The task is to find, among 12 crystals of space group Pm-3m, one whose Debye temperature is 218.0 K, within 30.0 K. I calculate candidates one by one with r2SCAN in VASP. The volume per atom of each candidate is known from earlier calculations and appears in the table below.

| candidate | volume per atom (Å³) |
|---|---|
| NbV3C4 | 9.61 |
| Hf4CN3 | 11.71 |
| Sr3PbO | 27.80 |
| Ti4CN3 | 9.66 |
| Sc3TlC | 18.76 |
| Li4I3Br | 25.41 |
| Sc3InO | 17.54 |
| Ca3MgSe4 | 24.96 |
| ScIn3N4 | 12.41 |
| Hf3TiN4 | 11.09 |
| Hf3CrN4 | 11.12 |
| Zr4CN3 | 12.31 |

Earlier results for crystals of space group Pm-3m show that those with a larger volume per atom mostly have a lower Debye temperature, and I use that to guide the choice.

1. The first candidate is Hf3TiN4, with a Debye temperature of 574.0 K.
2. Too high, so I move to a larger volume per atom. Sc3TlC has 18.76 Å³ and comes out at 466.4 K.
3. That is too high, so I take a crystal with a larger volume per atom next: Li4I3Br, whose volume per atom is 25.41 Å³. It gives 222.4 K.

It falls within the tolerance, so this crystal is the one, found after three runs.